## Matching a wanted band gap among crystals of space group C2/c

Among 15 crystals of space group C2/c, one is sought whose band gap is 1.50 eV, within 0.20 eV. Each candidate is calculated in turn, using r2SCAN+rVV10 in VASP. The crystal structures had been relaxed with r2SCAN before these calculations.

The following table gives the mean atomic mass of every candidate. This property is known in advance.

| candidate | mean atomic mass (u) |
|---|---|
| K2CO3 | 23 |
| AuO | 106 |
| TaW2Mo | 161 |
| BaCuAgO2 | 68 |
| YTaO4 | 56 |
| Ta3WC4 | 97 |
| YTaS4 | 66 |
| MgSiO3 | 20 |
| TaAsO5 | 48 |
| VAg3O4 | 55 |
| Cd2P3I | 74 |
| Ta2O5 | 63 |
| TaPO5 | 42 |
| HfNb3N4 | 64 |
| AgSbS2 | 73 |

The choice is guided by earlier results. For crystals of space group C2/c, those with a higher mean atomic mass mostly show a smaller band gap.

TaW2Mo is the first candidate. Its band gap is 0.00 eV.

The value is too low. So the search moves to a lower mean atomic mass. The next candidate is AuO (106 u), which gives 0.00 eV.

This lies below the target. A crystal with a lower mean atomic mass is tried next: AgSbS2, at 73 u. The result is 1.56 eV.

So this crystal meets the target of 1.50 eV. The search stops.